The task is to find the pressure at which the lattice parameter c of Zr2TiVSi4 (Pmm2) reaches 4.6630 Å, within 0.0080 Å. PBEsol calculations in VASP 6.6.1 provide the answer. We can run calculations only at 0, 3, 6, 9 and 12 GPa.

The search begins at 0 GPa, which gives 4.7712 Å. The current result is too high, and pressure usually shortens the lattice parameters. The search therefore tries 6 GPa next and obtains 4.6811 Å.

Progress is in the right direction but insufficient, so we push on to 12 GPa. This gives 4.6028 Å. The results at 6 GPa and 12 GPa fall on either side of the target, so we run 9 GPa in between and obtain 4.6407 Å. No setting meets the tolerance. The target of 4.6630 Å lies between the results for the neighbouring settings 6 GPa and 9 GPa, but neither result comes close enough. The nearer one is 6 GPa, with 4.6811 Å, and a straight line between the two results reaches the target at about 7.3 GPa.